The pressure at which the basal-plane lattice thermal conductivity at 300 K of LiNbS2 (P6_3/mmc) attains 18.5 W/(m K), within 0.4 W/(m K), was located by means of PET-OMat-S calculations in UPET. Runs are available at 0, 3, 6 and 12 GPa and at no other settings.

At 0 GPa, the initial run gave a value of 16.8 W/(m K).

An extreme setting was used for the first run, and its value fell short of the target. The remaining candidates therefore all lay to one side of it. Moving to 3 GPa gave 18.4 W/(m K).

The result is within the tolerance, and no further runs were needed. In total the search took two runs.